**Share of Si replaced by Ge as a control on the volume per atom of SiO2 (P6_322)**

Our target is a volume per atom of 17.096 Å³ for SiO2 (P6_322), within 0.100 Å³. We vary the share of Si replaced by Ge and calculate each setting with PBE in GPAW. Here the calculation accepts only a few settings, namely 0, 25, 50, 75 and 100 %.

We begin at 100 %, which gives 18.309 Å³.

Our first choice is the setting at one end of the range, and the result is too high. Only one side is left to search. We continue with 50 %, which gives 17.125 Å³.

We are now within the tolerance, so no further run is needed. The search takes two runs in total.